The search covers 13 crystals that contain selenium. Target: a bulk modulus of 47.3 GPa, within 0.9 GPa. Each run is one PET-MAD-S 1.6 calculation in UPET for one candidate.

The table lists the volume per atom for each candidate. These values come from earlier calculations.

```
candidate,structure,volume per atom (Å³)
Mg4CdSe4S,Imm2,26.1
CdHgSeS,P222,27.5
CdSnTeSe,P3m1,34.2
HgSnTeSe,P4/mmm,27.9
Zn3Cd5Te2Se2S4,Cm,26.1
GeBi2Te2Se2,R3m,28.9
Hg4TeSe2S,P3m1,30.2
ZnCd5TeSe5,Cm,28.7
Ba2SeS3,P1,30.8
MgHg4Se5,I-4m2,29.1
Zn5Cd5Se8S2,Cm,24.9
Sc4ZnCdSe8,C2,28.9
Zn4HgSe2S3,Cm,22.0
```

For crystals that contain selenium, a larger volume per atom mostly means a lower bulk modulus. We use this to choose the next candidate.

We start with Ba2SeS3. The result is 34.5 GPa.

Below the target. Next candidate: CdHgSeS, with a smaller volume per atom of 27.5 Å³. Result: 51.8 GPa.

A straight line through the last two results reaches the target at a volume per atom near 28.4 Å³. The closest candidate still left is ZnCd5TeSe5 (28.7 Å³), which gives 47.1 GPa.

The result is within the tolerance of the target. We have found the crystal.